At which biaxial strain in the (001) plane does the volume per atom of In5AsP2N2 (I-4m2) come to 21.524 Å³, within 0.030 Å³? I answered this with calculations using PBEsol in CP2K 2026.2. Only -2, -1, 0, +1 and +2 % can be used as settings.

At 0 %, the first calculation yields 21.855 Å³. At this point the result was too high. It is known that stretching a crystal usually gives it more volume, so the next run used -1 % and gave 21.695 Å³. Drawing a straight line through the two most recent results puts the target at roughly -2.1 %. The nearest setting I can use is -2 %. It gives 21.534 Å³. This falls within the tolerance, which ends the search after three runs.

Below, each run mentioned in the text appears in the order in which I performed it.

| strain (%) | volume per atom (Å³) |
|---|---|
| 0 | 21.855 |
| -1 | 21.695 |
| -2 | 21.534 |